### Adjusting the biaxial strain in the (0001) plane until Si5SnC6 (P3m1) has the required volume per atom

I looked for the biaxial strain in the (0001) plane at which the volume per atom of Si5SnC6 (P3m1) hits 10.96 Å³ (tolerance 0.05 Å³), using MACE-MPA-0 in MACE 0.3.16. Runs are only available at -2.4, -1.2, 0, +1.2 and +2.4 %.

First run at 0 %, result 11.44 Å³. Stretching a crystal usually gives it more volume. With the current value too high, that points to -1.2 %, and the run there gives 11.21 Å³.

Drawing a straight line through the last two results gives about -2.5 %. At -2.4 %, the closest setting, the result is 10.99 Å³. That is close enough, so the search stops after three runs.

For reference, here are all the runs in the order they were made.

| strain (%) | volume per atom (Å³) |
|---|---|
| 0 | 11.44 |
| -1.2 | 11.21 |
| -2.4 | 10.99 |